We searched for the strain along [010] under uniaxial stress that brought the band gap of Sc2In2P3F3 (C2) to 0.70 eV, within 0.01 eV, using BEEF-vdW calculations in VASP. The calculations started from crystal structures that had been relaxed with HSE06. Calculations were possible only at -3, -1.5, 0, +1.5 and +3 %, so the search was restricted to these settings.

We started at 0 %, which gave 0.63 eV. Because the value was too low and one run could not tell the direction, the next run was placed at -3 %. It gave 0.61 eV. The result moved further from the target, so the search switched direction to +1.5 %, giving 0.66 eV. Since the last step had not gone far enough, the next run was at +3 %. The result was 0.70 eV. That result was close enough to 0.70 eV, so the search stopped after four runs.